PBEsol calculations in VASP are used to find the biaxial strain in the (0001) plane at which the density of SrHfZn6Ge3 (P-6) equals 7.651 g/cm³ to within 0.010 g/cm³. Runs are available at -0.8, 0, +0.8 and +1.6 % and at no other settings.

A first calculation at 0 % returns 7.571 g/cm³. The value obtained so far is too low. Since stretching a crystal usually lowers its density, the next run uses -0.8 %, which gives 7.647 g/cm³. This is within the tolerance, so the search is complete.